At what share of Ga replaced by Al does Ga2TeSe (P-6m2) get a lattice parameter a of 3.9380 Å, within 0.0010 Å? Calculations with PET-OMat-S+D3(BJ) in UPET answer that. The available runs are at 0, 25, 50, 75 and 100 %, and computing at any other setting was not possible.

Starting at 75 %, the result is 3.9110 Å.

That is too low, and one run doesn't show which way to go, so the second run is at 25 %. It gives 3.9268 Å.

Still short of the target after a step the right way, so the run goes on to 0 %. It gives 3.9377 Å.

That is within tolerance of the target, so the search stops here.